**Finding the biaxial strain in the (001) plane at which ZnBeTeS (Cm) reaches a wanted minimum direct gap**

At which biaxial strain in the (001) plane does the minimum direct gap of ZnBeTeS (Cm) reach 2.282 eV, within 0.006 eV? We answer this with r2SCAN calculations in VASP. Runs can be performed at -1.6, -0.8, 0, +0.8 and +1.6 %, but not at any intermediate setting.

The first calculation, at −1.6 %, yields 2.086 eV. Starting from an extreme setting, the first result came out too low. This leaves the settings on one side only, and the next run, with −0.8 %, yields 2.176 eV.

Fitting a straight line to the last two runs gives about +0.14 %. Running at 0 %, the nearest setting, yields 2.244 eV. By a linear estimate the target lies near +0.45 %. The nearest setting we can use is +0.8 %, which gives 2.285 eV. This lies within the tolerance, which completes the search.